# Determination of the pressure that sets the minimum direct gap of CsBr (CsCl type)

This search looks for the pressure that gives CsBr (CsCl type) a minimum direct gap of 4.867 eV, allowing 0.040 eV. All runs are done in PySCF with PBEsol+D3. The structures used here come from a prior relaxation with PBEsol. The available settings are restricted to 0, 2, 4 and 8 GPa.

Run 1 is made at 0 GPa. Result: 4.476 eV.

Because the starting setting lies at the edge of the range and its result is too low, the remaining settings all lie on one side. Of these, 4 GPa is run next and yields 5.162 eV.

The last two runs define a straight line that meets the target at about 2.3 GPa. At 2 GPa, the nearest setting available, the result is 4.864 eV.

The result matches 4.867 eV within the tolerance. The search ends here.

The table that follows summarizes every run, in the order in which it was made.

| pressure (GPa) | minimum direct gap (eV) |
|---|---|
| 0 | 4.476 |
| 4 | 5.162 |
| 2 | 4.864 |